# Selecting the share of Sc replaced by Al for a given shear modulus in ScN (rock salt)

This section seeks the share of Sc replaced by Al for which ScN (rock salt) attains a shear modulus of 231.08 GPa, allowing a deviation of 3.00 GPa. The shear modulus is calculated with PBEsol using VASP 6.6.1. Runs were possible at 0, 50, 75 and 100 % only, and the discussion below is confined to these settings.

The search begins at 50 %, where the result is 177.67 GPa. The value lies below the target. To establish the direction of the dependence, the calculation is repeated at 100 %, where the result is 228.98 GPa. The result agrees with the target of 231.08 GPa to within the tolerance, so no further runs are required.